The aim here is to find the biaxial strain in the (100) plane for which Ti3TaNb4Ru8 (P4mm) has a mean nearest-neighbour distance of 2.693 Å, to within 0.001 Å. Calculations were carried out with VASP at the PBE level. Runs are available at -0.5, 0, +0.5 and +1 % and at no other settings.

A calculation at 0 % gives a value of 2.688 Å. The value obtained so far is too low. Since stretching a crystal usually moves its atoms apart, the next run was made at +1 %, which gives 2.698 Å.

A straight line through the last two runs reaches the target at about +0.50 %. The nearest available setting is +0.5 %, which gives 2.693 Å. As this falls within the tolerance, the search stops, having taken three runs in total.